Using FLEUR MaX-R8.1 with LDA (VWN), we screen 14 crystals of four elements one by one for a band gap of 1.412 eV within 0.100 eV. All crystal structures had been relaxed with PBE prior to these calculations.

The mean atomic mass, already known, is listed for each candidate:

| candidate | structure | mean atomic mass (u) |
|---|---|---|
| BaMgPt6O8 | Pm-3 | 91 |
| ZnCdSeS | Pmm2 | 72 |
| LiGaSeS | P3m1 | 47 |
| Li2PbPN | P4/mmm | 53 |
| Cs2InAgBr6 | Fm-3m | 97 |
| Ti2Ta3NbC6 | C2 | 67 |
| ScInPN | P3m1 | 51 |
| GaIn4CuS8 | F-43m | 61 |
| Ba2ZrPbO6 | P4/mmm | 67 |
| MnFeCo9Pt | P3m1 | 70 |
| Mg2SiGeO6 | R3 | 25 |
| Sc4AlInN6 | Cmmm | 34 |
| ZrMoH2O6 | R-3 | 29 |
| NaLaHf2O6 | P4/mmm | 61 |

The choice is guided by earlier results for crystals of four elements: those with a higher mean atomic mass mostly have a smaller band gap. The calculation begins with ScInPN and yields 0.660 eV. The value is too low. Sc4AlInN6, with a lower mean atomic mass (34 u), gives 0.365 eV. Sc4AlInN6 departs from the expected trend, moving away from the target. Factors beyond the mean atomic mass matter, and the search continues. Since the value lies below the target, we turn to Mg2SiGeO6, whose mean atomic mass is lower at 25 u. It gives 4.311 eV. From a straight line through the last two points, the target lies at a mean atomic mass near 32 u. We calculate ZrMoH2O6 (29 u) and obtain 1.471 eV. This is the crystal sought, found after four runs.